**Screening of crystals that contain oxygen for a target volume per atom**

From a set of 13 crystals that contain oxygen, a crystal with a volume per atom of 10.04 Å³, within 0.20 Å³, is to be found by successive r2SCAN calculations with VASP. The candidates are listed below together with their known mean atomic masses.

```
candidate,structure,mean atomic mass (u)
La4ZrSi2O12,R-3,47
ZrSi4Ge2SnO16,Cm,30
HfTiO4,Pmmn,48
Nb2PbO6,R3,54
KCdCClO3,P-6m2,35
ZrSi3O8,Cmmm,25
LuTi2BiO6,P4/mmm,58
SrMgC2O6,Pmc2_1,23
LaLuScAlO6,R3,48
SrTaNO2,P4mm,63
Zr2SiGeO8,C2/m,34
Nb2Pb3O8,C2,72
FeRuBi2O6,C2/m,67
```

Among crystals that contain oxygen, a larger volume per atom has mostly been found together with a higher mean atomic mass in earlier work. The selection is guided accordingly.

A value of 12.70 Å³ is obtained for FeRuBi2O6, the first candidate. The value exceeds the target, so a candidate with a lower mean atomic mass is chosen. For HfTiO4 (48 u), 10.39 Å³ is obtained. A linear estimate from the last two results puts the target near a mean atomic mass of 45 u. The nearest remaining candidate, La4ZrSi2O12, with 47 u, yields 11.83 Å³. This result for La4ZrSi2O12 runs counter to the rule of thumb, so the mean atomic mass cannot be the sole determining factor. The search continues with the remaining candidates. As the result is too high, Zr2SiGeO8 is calculated next, its mean atomic mass of 34 u being lower. It yields 10.72 Å³. Linear estimation based on the last two results indicates a mean atomic mass of roughly 26 u. The candidate nearest to this, ZrSi3O8 at 25 u, results in 10.00 Å³. This result is within the tolerance, so this crystal was identified as the one sought.